## The maximum zone-centre phonon frequency without LO shift across crystals of space group P6_3/mmc that contain carbon: locating a target value

For 11 crystals of space group P6_3/mmc that contain carbon, the maximum zone-centre phonon frequency without LO shift is computed candidate by candidate with PET-OMat-S in UPET 0.3.1 until one reaches 622.1 cm⁻¹ within 7.0 cm⁻¹. From earlier calculations, the candidates have the following mean nearest-neighbour distances:

| candidate | mean nearest-neighbour distance (Å) |
|---|---|
| NbW2C3 | 2.109 |
| Zr2MoC | 2.462 |
| Ga2GeC | 2.339 |
| AlMo3C2 | 2.231 |
| Zr2TaC | 2.497 |
| Nb2SnC | 2.410 |
| HfNb4C3 | 2.330 |
| Zr2TaC2 | 2.258 |
| ScReC2 | 2.188 |
| ScWC2 | 2.210 |
| V3AlC2 | 2.137 |

Among crystals of space group P6_3/mmc that contain carbon, previous calculations indicate that those with a larger mean nearest-neighbour distance mostly have a lower maximum zone-centre phonon frequency without LO shift, which is used to select the next candidate.

For Ga2GeC, the first candidate, the calculated maximum zone-centre phonon frequency without LO shift is 386.7 cm⁻¹. The result is too low. Next is a crystal with a smaller mean nearest-neighbour distance: NbW2C3, with 2.109 Å. It gives 715.1 cm⁻¹. From a linear fit to the last two results, the target corresponds to a mean nearest-neighbour distance near 2.174 Å. ScReC2, at 2.188 Å, is calculated next: 773.2 cm⁻¹. The value for ScReC2 does not follow the expected dependence on mean nearest-neighbour distance. The search proceeds with the remaining candidates. Since the result is too high, the next candidate has a larger mean nearest-neighbour distance. HfNb4C3, with 2.330 Å, gives 625.4 cm⁻¹. This is the crystal that was sought, and the search ends.